## Transverse speed of sound of In4SbAsP2 (Pmm2) as a function of share of In replaced by Al

This section finds the share of In replaced by Al giving In4SbAsP2 (Pmm2) a transverse speed of sound of 3.046 km/s, within 0.050 km/s, using PBEsol calculations in the unnamed plane-wave code. Calculations are available only at 25, 50, 75 and 100 %.

At 50 %, the first calculation yields 2.694 km/s. Since the result falls short of the target and one run cannot show the trend, 100 % is tried next. Result: 3.434 km/s. A straight line through the last two runs reaches the target at about 74 %. The nearest available setting is 75 %, which gives 3.020 km/s. That lies within the tolerance, so no further runs are made.

The runs described above are listed below in the order in which they were made.

\begin{tabular}{lr}
\hline
share replaced (\%) & transverse speed of sound (km/s) \\
\hline
50 & 2.694 \\
100 & 3.434 \\
75 & 3.020 \\
\hline
\end{tabular}